## Mean nearest-neighbour distance of SnO2 (P6_3mc) as a function of biaxial strain in the (0001) plane

This part of the data set records a search for the biaxial strain in the (0001) plane that brings the mean nearest-neighbour distance of SnO2 (P6_3mc) to 2.156 Å, to within 0.003 Å, using calculations with PBE+D3 in CP2K 2026.2. The settings available for runs are 0, +1.5, +3 and +4.5 %, and each run uses exactly one of them.

At 0 %, the starting point, the calculation yields 2.137 Å. The result up to here was too low. Given that stretching a crystal usually moves its atoms apart, the appropriate next setting was +3 %, and it gave 2.165 Å. According to a linear estimate based on the last two runs, the target is reached at about +2.0 %. The nearest available setting is +1.5 %, where the result is 2.151 Å. Although the target of 2.156 Å lies between the results of +1.5 % and +3 %, which are neighbours among the available settings, neither result is within the tolerance, so no setting was found. Of the two, +1.5 % is closer, at 2.151 Å, and a straight line through both results reaches the target near +2.0 %.